Using PBE in the unnamed plane-wave code, we calculate the effective hole mass of candidates from a set of 11 crystals of space group Cm, one at a time, until one lies within 0.03 mₑ of 0.56 mₑ.

Here are the band gaps of the candidates, all from earlier calculations.

| candidate | band gap (eV) |
|---|---|
| Zn3Be2Te3S2 | 0.503 |
| MgCd4Te4S | 0.806 |
| Al6SbAs3P2 | 1.333 |
| Sc2Al2InN5 | 1.664 |
| Al3InSb2P2 | 0.840 |
| Al2GaAs3 | 1.076 |
| Mg3ZnCd2Hg2Se8 | 0.763 |
| Na4SiGeO6 | 3.282 |
| Al3Ga2InP6 | 1.553 |
| GaAlAs2 | 0.835 |
| K2Na2H4SeS3 | 2.764 |

Within crystals of space group Cm, earlier results link the two properties. Crystals with a larger band gap mostly have a larger effective hole mass, and we pick the next candidate with this in mind.

Our first candidate, GaAlAs2, gives an effective hole mass of 0.16 mₑ. That is too low, so we move to a crystal with a larger band gap: Al6SbAs3P2, at 1.333 eV. It gives 0.29 mₑ. To bring the result up, we choose Al3Ga2InP6, whose band gap of 1.553 eV is larger. Its result is 0.27 mₑ. The result for Al3Ga2InP6 breaks the rule of thumb, a reminder that the band gap is not the only factor. The search continues. To bring the result up, we choose K2Na2H4SeS3, whose band gap of 2.764 eV is larger. Its result is 0.98 mₑ. We are above the target. The next crystal, Sc2Al2InN5, has a smaller band gap (1.664 eV) and gives 0.56 mₑ. With this result, the crystal we were after has been found.